For AlGa3In2N6 (Pm), the biaxial strain in the (001) plane is to be found at which the mean nearest-neighbour distance equals 1.9757 Å to within 0.0010 Å. The question is answered by calculations with PET-OMat-S, using UPET 0.3.1. No settings other than -1.5, -0.75, 0, +0.75 and +1.5 % were considered in the calculations.

The search is started at 0 %, where 1.9780 Å is obtained. The next run used −1.5 %, which gave 1.9677 Å. This setting was chosen on the side indicated by physics, since stretching a crystal usually moves its atoms apart and the preceding value was too high.

The target is enclosed by the runs at −1.5 % and 0 %. The intermediate setting −0.75 % is therefore used, and 1.9731 Å is obtained. Although 1.9757 Å is bracketed by the results for −0.75 % and 0 %, which are neighbouring settings, neither result is close enough to it. No finer setting is available. The best result is 1.9780 Å, for 0 %, and linear interpolation puts the target at about −0.35 %.